For Tc (fcc), find the thickness of a film with (001) faces at which the mean nearest-neighbour distance comes to 2.665 Å within 0.008 Å. Each run is a calculation with PET-OMAD-S in UPET 0.3.1. Results can be obtained for 3.9, 9.7, 15.5 and 21.3 Å, and for no other settings.

Starting at 3.9 Å, the result is 2.455 Å.

Result of the first run: too low, at an extreme setting. That leaves the settings on one side only. Next: 15.5 Å, which gives 2.642 Å.

Right direction, too short a step: 21.3 Å is tried next and gives 2.661 Å.

That result is close enough to the target of 2.665 Å, and the search stops after three runs.